Out of 10 crystals of three elements, we want one whose band gap comes to 1.50 eV, with a tolerance of 0.10 eV. The band gap is computed with HSEsol in VASP 6.6.1, one candidate after another. The crystal structures had been relaxed with PBE before these calculations.

The table below lists the mean atomic mass of each candidate, which is already known.

```
candidate  structure  mean atomic mass (u)
MgSnO3           R32                    38
ZrMoS2          Pmm2                    63
MgSnN2         P-4m2                    43
HfSiC2           R3m                    58
MgGeO3           R32                    29
YScN2         P4/mmm                    40
Li5HfP3         C2/c                    34
CuAgO           Cmme                    62
Mg3CdO4        Pm-3m                    31
LaAlO3        I4/mcm                    43
```

Within crystals of three elements, earlier results link the two properties. Crystals with a higher mean atomic mass mostly have a smaller band gap, and we pick the next candidate with this in mind. For LaAlO3, the first crystal we try, the result is 4.87 eV. To bring the result down, we choose ZrMoS2, whose mean atomic mass of 63 u is higher. Its result is 0.00 eV. The last two results give a linear estimate of about 57 u for the mean atomic mass. Of the crystals still left, HfSiC2 is closest at 58 u. Its result is 1.99 eV. A straight line through the last two results puts the target at a mean atomic mass of about 59 u. Among the remaining candidates, CuAgO comes nearest (62 u), and it gives 1.46 eV. This is the crystal we were looking for, so the search stops here.